## Setting strain along [0001] under uniaxial stress for a target volume per atom in WMoN2 (P-3m1)

The question is at which strain along [0001] under uniaxial stress the volume per atom of WMoN2 (P-3m1) reaches 9.910 Å³, within 0.004 Å³. Calculations with PBEsol in VASP answer it. The permitted settings are -1, -0.5, 0, +0.5 and +1 %. Runs at other settings are not possible.

Starting at −0.5 % gives a value of 9.867 Å³.
The value so far is too low. It is known that stretching a crystal usually gives it more volume. The next setting is chosen on the side this points to. That setting is 0 %. It gives 9.888 Å³.
Drawing a straight line through the last two results gives about +0.52 %. The closest setting available is +0.5 %. It yields 9.909 Å³.
This is close enough to the target. No further runs are needed.